Calculations with PBE in the unnamed plane-wave code are used to determine the pressure at which the volume per atom of TiAl3 (I4/mmm) equals 12.15 Å³, within 0.30 Å³. Only a limited set of settings is available for the calculations, namely 0, 30, 50 and 100 GPa.

A starting value of 15.94 Å³ is obtained at 0 GPa. The next setting is fixed by the observation that pressure lowers the volume per atom. As the present value is too high, the run is made at 30 GPa. It gives 13.14 Å³. From a linear estimate based on the last two results, the target should be reached near 41 GPa. The run is therefore made at 50 GPa, the closest setting available, and 12.12 Å³ is obtained. The required value, 12.15 Å³, is reproduced within the tolerance, and the search is concluded.